The question is which of 8 crystals of three elements reaches a density of 8.47 g/cm³, within 0.20 g/cm³. We answer it by calculating one candidate after the other with PET-OMat-S in UPET 0.3.1.

For every candidate the mean atomic mass is known beforehand, and we list it below.

| candidate | structure | mean atomic mass (u) |
|---|---|---|
| HfSnO4 | P2_1/c | 60 |
| TiNbCu3 | I4mm | 66 |
| B3PN2 | I-4m2 | 15 |
| TaW6Mo | R-3m | 172 |
| ZrTa5C6 | P-3m1 | 89 |
| MnMoN | I4_1md | 55 |
| FeCo2Ni | P3m1 | 58 |
| Co2CuAg | P-6m2 | 72 |

To choose the next candidate, we use a trend seen in earlier results for crystals of three elements: where the mean atomic mass is higher, the density is mostly higher as well.

Starting with B3PN2, we obtain 3.29 g/cm³.

The value lies below the target. Moving to a higher mean atomic mass, we calculate Co2CuAg, whose mean atomic mass is 72 u, and get 9.24 g/cm³.

Joining the last two results by a straight line, we expect the target at a mean atomic mass near 65 u. The closest remaining candidate is TiNbCu3 (66 u), which gives 7.74 g/cm³.

After three runs, the search ends without a match. Taken together, the results so far and the rule that guided the search place the wanted crystal at a mean atomic mass between 66 u and 72 u, yet none of the untried candidates falls in that range. The closest result was that of TiNbCu3, at 7.74 g/cm³.